Biaxial strain in the (010) plane and the minimum direct gap of MoO3 (Pnma)

The task is to find the biaxial strain in the (010) plane that brings the minimum direct gap of MoO3 (Pnma) to 4.393 eV. A deviation of up to 0.020 eV is accepted. We use HSE06 in VASP 6.6.1. These calculations start from structures relaxed beforehand with r2SCAN+rVV10. Only the settings 0, +0.8, +1.6 and +2.4 % are available for runs.

First, a run at 0 %. It gives 4.173 eV. The search started from an extreme setting. That run gave a value that was too low. All remaining settings therefore lie on one side. The next choice was +0.8 %, which gave 4.298 eV. The last two runs suggest, on a straight line, about +1.41 %. So the next run is at +1.6 %, the nearest setting. It gives 4.395 eV. The result lies within the tolerance. No further runs are needed.

Each run is listed in the table below, in sequence.

| strain (%) | minimum direct gap (eV) |
|---|---|
| 0 | 4.173 |
| 0.8 | 4.298 |
| 1.6 | 4.395 |